The aim is a crystal with a density of states near the Fermi level of 1.684 states/eV per atom, within 0.010 states/eV per atom, chosen from 11 crystals that contain titanium. Candidates are calculated one by one with PBEsol in FLEUR MaX-R8.1. These values rest on structures that had already been relaxed, using PBE rather than the present method. The following table gives the mean atomic mass of the candidates, which is known beforehand.

```
candidate,mean atomic mass (u)
HfTi3Si2Ge2 (Pm),65.4
HfTiSi2 (Cmmm),70.6
TiWPC (P-6m2),68.7
TiGa5Co (P4/mmm),65.1
TiCrTe2 (P-3m1),88.8
TiW (CsCl type),115.9
HfTiWN3 (P3m1),75.4
HfTi3Si3Ge (Pm),59.9
TiTaO4 (Cmmm),48.8
HfTiSi2 (Pmn2_1),70.6
TiPt3Si3Ge (Pm),98.7
```

Within crystals that contain titanium, earlier results point to a trend: the mean atomic mass and the density of states near the Fermi level mostly increase together. I choose the next candidate with this in mind.

1. I start with TiWPC, whose density of states near the Fermi level comes out at 0.414 states/eV per atom.
2. The result is too low. The next candidate should have a higher mean atomic mass, so I take TiW, with 115.9 u, and obtain 1.683 states/eV per atom.

The result lies within the tolerance of the target, which makes this the crystal I wanted.